Exercise: at which share of Te replaced by Se does the Young's modulus of CaTe (rock salt) reach 86 GPa, within 1 GPa? We answer this with calculations using PBEsol in VASP. The runs can be done at 0, 25, 50, 75 and 100 %. No other settings are possible.

First, a run at 0 %. This gives 63 GPa. Since the first run sits at the end of the range and gives a value that is too low, only one direction is open. We try 50 %. This gives 72 GPa. Right direction, not far enough. Next is 75 %, which gives 77 GPa. This is closer, but the target is not yet reached. We go further, to 100 %. There we get 85 GPa. This meets the target of 86 GPa within the tolerance. The search took four runs.